Among 11 crystals of space group P31m, one with a band gap within 0.100 eV of 3.103 eV is sought. Calculations with SCAN in VASP 6.6.1 are run for one candidate at a time. All structures were first relaxed with PBEsol, and these relaxed structures were used here. For each candidate, the table gives the mean atomic mass, which is known beforehand.

| candidate | mean atomic mass (u) |
|---|---|
| ScAl2Ga3N6 | 32.68 |
| AlGa5Sb6 | 92.18 |
| YSc3Al3In2N9 | 36.69 |
| AlGa5P6 | 46.79 |
| AlGa5As6 | 68.76 |
| Al6SbAs5 | 54.86 |
| AlGa5N6 | 38.30 |
| Ga5InN6 | 45.62 |
| Zr2Hf3TiC3N3 | 70.32 |
| Al3Ga2BN6 | 26.27 |
| AlGa9In2N12 | 43.84 |

For crystals of space group P31m, earlier results suggest that the band gap is mostly smaller where the mean atomic mass is higher. Candidates are chosen with this in mind.

1. The first candidate is AlGa5As6, and its band gap comes out as 0.861 eV.
2. With the result too low, Al3Ga2BN6 follows, having a lower mean atomic mass of 26.27 u. It gives 3.829 eV.
3. By a linear estimate from the last two results, the target corresponds to a mean atomic mass of about 36.66 u. Among those left, YSc3Al3In2N9 is nearest with 36.69 u. It gives 2.023 eV.
4. Drawing a straight line through the last two points, the target lies near a mean atomic mass of 30.46 u. The closest candidate left is ScAl2Ga3N6, at 32.68 u, with a result of 3.170 eV.

For ScAl2Ga3N6, the result of 3.170 eV meets the target. In total, four runs were needed.